**Searching crystals that contain sulfur for a given band gap**

Find, among 14 crystals that contain sulfur, one with a band gap of 2.518 eV within 0.100 eV. Each candidate is calculated in turn with r2SCAN+D4 in the unnamed code. The mean atomic mass of each candidate is already known:

```
candidate    structure  mean atomic mass (u)
MgHg3S4           P3m1                  94.3
Al4SbPS3         P-6m2                  39.6
H2C4SN          P2_1/c                  12.0
GaInS2          P6_3mc                  62.2
Bi4SeS5             Pm                 107.5
Cu3AsSe3S          R3m                  66.8
NaH3SO5             Cc                  13.8
MgCdS2            P3m1                  50.2
H3C4S2NO           P-1                  13.2
Ag3SI               R3                  96.5
KAuS              Cmcm                  89.4
BeS        zinc blende                  20.5
In2SeS           P-3m1                  85.2
CsS2O6            R-3m                  32.6
```

Earlier results for crystals that contain sulfur show mean atomic mass and band gap mostly moving in opposite directions: a higher mean atomic mass, a smaller band gap. The next candidate is chosen accordingly. Candidate 1 is In2SeS, which gives 1.061 eV. The result is below the target, so we move to a lower mean atomic mass and take MgCdS2, at 50.2 u. Result: 2.527 eV. This is the crystal sought, found after two runs.